## A survey of films with (11-20) faces for a chosen electron affinity

We search among 8 films with (11-20) faces for one whose electron affinity equals 3.5 eV to within 0.1 eV. Each candidate is calculated in turn, using PBE in GPAW. Before these calculations, the crystal structures had been relaxed with a different method, namely PBEsol.

Each candidate's band gap is available from earlier calculations, and the table that follows sets these values side by side.

| candidate | crystal structure | film | band gap (eV) |
|---|---|---|---|
| Al4Ga2Sb3As3(11-20) | – | 9 Å, As at the surface | 0.8 |
| Cd2Si2SbP3(11-20) | – | 8 Å, Sb at the surface | 0.4 |
| HfSiC2(11-20) | R3m | 9.8 Å | 0.8 |
| Hg2TeS(11-20) | P3m1 | 4.4 Å | 1.7 |
| Zn2TeS(11-20) | R3m | 8.1 Å | 2.0 |
| GaInSbP(11-20) | P3m1 | 6.3 Å | 0.3 |
| Cd3TeSe2(11-20) | P3m1 | 8.8 Å | 1.4 |
| CsRbTiF6(11-20) | P3m1 | 12.1 Å | 4.6 |

The choice of candidates is guided by what earlier results show for films with (11-20) faces, namely that those with a larger band gap mostly have a smaller electron affinity.

The first candidate is Cd2Si2SbP3(11-20), and its electron affinity comes out as 4.4 eV.

Since the value lies above the target, we turn to a crystal with a larger band gap, namely Zn2TeS(11-20) with 2.0 eV, and obtain 3.5 eV.

This crystal is therefore the one the search was looking for.